I looked for the share of N replaced by C that brings the volume per atom of ZrHf5N6 (C2/m) to 12.067 Å³, within 0.040 Å³, using PET-MAD-S 1.6 in UPET and trying one setting after another. Bear in mind that the calculations can be set up at 0, 33.3, 50, 83.3 and 100 % and at no other settings.

The first setting was 100 %, with a result of 12.607 Å³. Since the starting run sat at the extreme end of the range and its result was already too high, the search could only move the other way. I tried 83.3 % next and got 12.464 Å³. The last two runs, joined by a straight line, point to about 37 %. I ran the nearest setting available, 33.3 %, which came out at 12.048 Å³. Since this lies within the tolerance, the search was complete after three runs.